The following runs, performed with PBE in CP2K, seek the thickness of a film with (10-11) faces that brings the band gap of MgSiO3 (R-3) to 3.485 eV, with a tolerance of 0.010 eV. The crystal structures had been relaxed with LDA before these calculations were performed. Calculations are available only at the following settings: 3.9, 7.8, 11.7 and 15.6 Å.

At 15.6 Å, the initial calculation yields 3.511 eV. At the extreme setting used first, the value was too high. This leaves only the settings on one side to be tried. The run at 7.8 Å gives 3.331 eV. Since the target falls between the values obtained at 7.8 Å and 15.6 Å, an intermediate setting, 11.7 Å, is tried next. The result is 3.479 eV. With this result inside the tolerance, the search is complete after three runs.